### The biaxial strain in the (010) plane required for a target density of Nd2Zn3Tl3 (Pmmm)

The density of Nd2Zn3Tl3 (Pmmm) should reach 9.213 g/cm³, within 0.010 g/cm³. The biaxial strain in the (010) plane needed for this is found from PET-OMat-S calculations in UPET. Calculations are available only at the following settings: -1.6, -0.8, 0, +0.8 and +1.6 %.

The first run, at 0 %, gives 9.272 g/cm³.

The value so far is too high. Since stretching a crystal usually lowers its density, the next run uses +0.8 %, which gives 9.212 g/cm³.

The result meets the target of 9.213 g/cm³ within the tolerance, so no further run is needed. The search took two runs.